## A crystal with a chosen volume per atom among crystals that contain gallium

I looked for a crystal with a volume per atom of 19.33 Å³, within 0.80 Å³, among 14 crystals that contain gallium, working through them one at a time with PBEsol in SIESTA 5.4.2.

The mean atomic mass, which did not need calculating, is given for each candidate in the table below.

| candidate | structure | mean atomic mass (u) |
|---|---|---|
| GaAuTe2 | I4/mcm | 130.47 |
| GaTlSeO | Pmm2 | 92.27 |
| Li6Ga5Cd | P3m1 | 41.89 |
| GaSb3As4 | R3m | 91.84 |
| MnGa2FeF10 | C2/m | 31.44 |
| Ga2InBi2P | P3m1 | 117.20 |
| Nb2GaInO8 | P2 | 41.53 |
| AlGaAu2O4 | R-3m | 69.33 |
| YAlGa2N4 | Pm | 38.92 |
| GaAgHg2S4 | Pmn2_1 | 88.38 |
| ZrGaP2F | P-6m2 | 48.38 |
| YGa3 | Cu3Au type | 74.52 |
| GaIn2Sb3 | Pm | 110.77 |
| GaSbTe2Se | C2 | 105.13 |

In earlier results for crystals that contain gallium, the ones with a higher mean atomic mass mostly have a larger volume per atom too, so I picked candidates with that in mind.

The first candidate was GaAuTe2, with a volume per atom of 23.21 Å³.

Being too high, the result pointed to a crystal with a lower mean atomic mass. That was GaIn2Sb3, at 110.77 u, with a result of 33.09 Å³.

Contrary to the rule of thumb, GaIn2Sb3 took the value further from the target, which shows that the mean atomic mass does not decide everything. The search went on nonetheless. Since the result was above the target, I moved to ZrGaP2F, with a lower mean atomic mass of 48.38 u, and got 19.15 Å³.

This is therefore the crystal the search was meant to find, reached after three runs.